The aim is to find the biaxial strain in the (010) plane at which TiWAs2 (Imm2) has a mean nearest-neighbour distance of 2.541 Å to within 0.001 Å, using PBEsol in Quantum ESPRESSO. The settings open to us are limited to -1, -0.5, 0, +0.5 and +1 %.

We started at 0 %, which gives 2.538 Å. Because stretching a crystal usually moves its atoms apart, a result that is too low calls for a move towards +1 %. That run gives 2.546 Å. Drawing a straight line through the last two results suggests about +0.38 %. The nearest setting we can use is +0.5 %, giving 2.541 Å. That is within the tolerance of the target, so the search stops here.